The question here is at which biaxial strain in the (001) plane the volume per atom of Ti3VSi2Ge2 (Pmmm) reaches 15.300 Å³, to within 0.020 Å³. We answer it with PBE calculations in the unnamed plane-wave code. The available settings are -1.6, -0.8, 0, +0.8 and +1.6 %. Any answer therefore has to be one of these values.

Our first calculation is at 0 %. The result is 15.059 Å³. The result so far is too low. Since stretching a crystal usually gives it more volume, the next setting should lie on the side that corrects this, so we ran +0.8 %, which gave 15.181 Å³. From a linear estimate based on the last two runs, about +1.58 % should reach the target. The closest setting available is +1.6 %, giving 15.303 Å³. This meets the target within the tolerance, and the search stops here. All together, three runs were made.